# Target elastic constant C13 search in crystals that contain selenium

Goal: among 15 crystals that contain selenium, find one with an elastic constant C13 of 40.27 GPa within 0.80 GPa. Each candidate is calculated in turn with Stillinger-Weber using LAMMPS 22 Jul 2025.

The volume per atom of each candidate is known from earlier calculations, as listed below.

```
candidate    structure  volume per atom (Å³)
Zn3Hg3SeS5        P3m1                22.850
CdHgSeS            R3m                26.365
HgCdSe2         P6_3mc                27.913
Zn6Te5Se         P-4m2                27.406
Hg4Te2SeS          R3m                29.916
Zn3Cd2Te4Se        R3m                29.293
Zn3HgSe4          P3m1                24.022
Hg6TeSe4S         P3m1                28.432
Zn8TeSe7           R3m                23.593
Hg5TeSe4         I-4m2                29.200
Hg7Se2S5         I-4m2                25.947
Zn2Cd5Se6S         R3m                25.748
Zn3Cd2Se4S         R3m                24.110
Cd4Te2SeS         P3m1                29.931
Hg8SeS7           P3m1                25.478
```

The choice is guided by earlier results for crystals that contain selenium: where the volume per atom is larger, the elastic constant C13 is mostly lower. With Zn3Cd2Se4S as the starting point, the result is 37.78 GPa. Too low. Turning to a smaller volume per atom, the next candidate is Zn8TeSe7 (23.593 Å³), which gives 43.95 GPa. Drawing a straight line through the last two points suggests a volume per atom of roughly 23.901 Å³, so Zn3HgSe4 (24.022 Å³) is next. It gives 40.08 GPa. This is the crystal that was looked for. It meets 40.27 GPa, and the search needed three runs.